**Search over share of O replaced by S for a specified shear modulus of MgZn4O5 (Imm2)**

For MgZn4O5 (Imm2), the share of O replaced by S is sought at which the shear modulus equals 38.4 GPa to within 1.0 GPa. The shear modulus is calculated with PBEsol using the unnamed code. The accessible settings are limited to 0, 40, 60, 80 and 100 %, and the answer is therefore confined to these values.

At 40 %, the result was 35.5 GPa.

As the value is too low and the direction is not yet known, a second point was calculated at 0 %. The result was 40.6 GPa.

No available setting gives a result within the tolerance. The two settings on either side of the target of 38.4 GPa are 0 % and 40 %, and the closer of them is 0 %, which gave 40.6 GPa. Linear interpolation between their results indicates a setting of about 17 %.